The search covers 9 crystals that contain potassium, looking for one with an effective electron mass of 0.48 mₑ, within 0.02 mₑ. Each candidate is calculated separately with rSCAN in Quantum ESPRESSO. The atomic positions and cell shapes were taken from PBEsol relaxations done beforehand. The following table lists the band gap of the candidates, known from earlier calculations.

| candidate | structure | band gap (eV) |
|---|---|---|
| KLiTa2O6 | R32 | 2.67 |
| KZnF3 | cubic perovskite | 4.83 |
| K2PdBr4 | P4/mmm | 1.38 |
| K2PdBr3Cl | Amm2 | 1.43 |
| KI | CsCl type | 4.05 |
| K2PdCl4 | P4/mmm | 1.73 |
| RbKNiF6 | F-43m | 2.12 |
| K2PdBrCl3 | Amm2 | 1.59 |
| Cs2KLiCl4 | P4mm | 4.39 |

A pattern from earlier results for crystals that contain potassium helps here: those whose band gap is larger mostly have an effective electron mass that is smaller.

First up is RbKNiF6, which gives 3.10 mₑ.

The result lies above the target. We move to a crystal with a larger band gap, KZnF3 (4.83 eV), and get 0.46 mₑ.

This is the crystal the search was looking for, found after two runs.